# Finding the strain along [0001] under uniaxial stress at which SiC (P6_3mc) reaches a chosen basal-plane lattice thermal conductivity at 300 K

Calculations with PET-MAD-S 1.6 in UPET 0.3.1 are used to find out which strain along [0001] under uniaxial stress brings the basal-plane lattice thermal conductivity at 300 K of SiC (P6_3mc) to 423 W/(m K), to within 5 W/(m K). Calculations can only be carried out at the following settings: -1.5, 0, +1.5 and +3 %.

The search starts at 0 %, where the result is 385 W/(m K). So far the value is too low, and one run cannot tell which way to go. The second run, at +1.5 %, gives 354 W/(m K). From the last two runs, a straight line would reach the target near -1.8 %. Since the nearest available setting is -1.5 %, the next run uses it and gives 426 W/(m K). This result is close enough to the target of 423 W/(m K), and the search stops after three runs.